Searching crystals that contain aluminium for a target Debye temperature

This search goes through 10 crystals that contain aluminium until one reaches a Debye temperature of 240.51 K within 10.00 K. Calculations use PBEsol in GPAW 26.7.0, one candidate at a time.

For all candidates, the mean atomic mass is known in advance:

```json
[
  {"candidate": "ScAlSb2 (P4/mmm)", "mean atomic mass (u)": 79},
  {"candidate": "Al4Sb2AsP (I-42m)", "mean atomic mass (u)": 57},
  {"candidate": "AlCd2AgTe4 (I-42m)", "mean atomic mass (u)": 109},
  {"candidate": "AlNiRhRu (F-43m)", "mean atomic mass (u)": 72},
  {"candidate": "TiTaAl6 (Cmmm)", "mean atomic mass (u)": 49},
  {"candidate": "AlGa3SbAs3 (Cm)", "mean atomic mass (u)": 73},
  {"candidate": "Al2NiCu (P4/mmm)", "mean atomic mass (u)": 44},
  {"candidate": "AlAgSe2 (I-42d)", "mean atomic mass (u)": 73},
  {"candidate": "SrAl2 (P6/mmm)", "mean atomic mass (u)": 47},
  {"candidate": "ScAlP2 (P-4m2)", "mean atomic mass (u)": 33}
]
```

For crystals that contain aluminium, earlier results link a higher mean atomic mass to a lower Debye temperature in most cases. This trend guides which candidate is tried next.

For AlCd2AgTe4, the first candidate, the calculated Debye temperature is 176.77 K. That is too low, so a crystal with a lower mean atomic mass comes next: ScAlSb2, with a mean atomic mass of 79 u. It gives 246.70 K. This crystal matches the target of 240.51 K, and the search ends after two runs.